### Finding the biaxial strain in the (0001) plane that gives Zr2Hf3Se7S3 (P3m1) a set band gap

The question is which biaxial strain in the (0001) plane brings the band gap of Zr2Hf3Se7S3 (P3m1) to 0.33 eV, within 0.02 eV. Each run uses r2SCAN+D3(BJ) in VASP. Runs can be made at -1.5, -0.75, 0, +0.75 and +1.5 % and at no other settings.

The first run, at 0 %, gives 0.56 eV. That is too high, and one run does not show which way to go. A second run at +0.75 % gives 0.66 eV.

A linear estimate from the last two runs puts the target near -1.73 %. The closest setting, -1.5 %, yields 0.33 eV. The result lies within tolerance, and the search is complete after three runs.

Table of runs, in order of execution:

| strain (%) | band gap (eV) |
|---|---|
| 0 | 0.56 |
| 0.75 | 0.66 |
| -1.5 | 0.33 |